**Finding the biaxial strain in the (100) plane that gives NaSbBr2Cl2 (Pm) a chosen minimum direct gap**

The biaxial strain in the (100) plane is adjusted until the minimum direct gap of NaSbBr2Cl2 (Pm) lies within 0.01 eV of 2.01 eV. Each run uses vdW-DF-cx as implemented in VASP. Each crystal structure had first been relaxed using PBE+D3(BJ). Each calculation must use one of the settings 0, +1, +2 and +3 %. Settings outside this list are not available.

Starting at 0 %, the calculation returns 2.15 eV.
The first run was made at an extreme setting. Its result was too high. This left only the settings on one side as candidates. The next choice was +1 %, which gave 2.12 eV.
The target has not yet been reached in this direction. Continuing to +2 % gives 2.08 eV.
A straight line through the last two runs reaches the target at about +3.8 %. The nearest available setting is +3 %, which gives 2.01 eV.
This result lies within the tolerance, so the search ends here.